Search among crystals that contain oxygen for a target minimum direct gap

Which of 11 crystals that contain oxygen reaches a minimum direct gap of 4.44 eV? A deviation of up to 0.20 eV is accepted. The candidates are calculated one after the other, using r2SCAN in Quantum ESPRESSO. Before these calculations, all structures were relaxed with LDA. The mean atomic mass is available for all candidates. The table shows it.

| candidate | mean atomic mass (u) |
|---|---|
| Si2CO6 (C2) | 18.24 |
| WO3 (P-42_1m) | 57.96 |
| MgO (Pm-3n) | 20.15 |
| Mg3ZnO4 (P4/mmm) | 25.29 |
| WO3 (ReO3 type) | 57.96 |
| SrLa2HfO6 (P2_1/c) | 63.99 |
| Cu2O (Pn-3m) | 47.70 |
| Ag2O (Pn-3m) | 77.25 |
| Mg5ZnO6 (P-3m1) | 23.57 |
| Ta2O5 (Cmmm) | 63.13 |
| LiLaTi2O6 (Pmm2) | 33.76 |

Guide for the search: earlier results for crystals that contain oxygen. In these, the minimum direct gap is mostly smaller where the mean atomic mass is higher. First, WO3 (ReO3 type) is tried. Its minimum direct gap is 1.68 eV. Too low. The next pick is LiLaTi2O6, whose mean atomic mass is lower, at 33.76 u. It gives 2.73 eV. The last result is too low. A crystal with a lower mean atomic mass is next. This is Si2CO6, with a mean atomic mass of 18.24 u. It gives 7.26 eV. A linear estimate from the last two results gives a mean atomic mass of about 27.90 u. The closest remaining candidate is Mg3ZnO4, with 25.29 u. Its result is 4.60 eV. This crystal is the one sought. The search ends after four runs.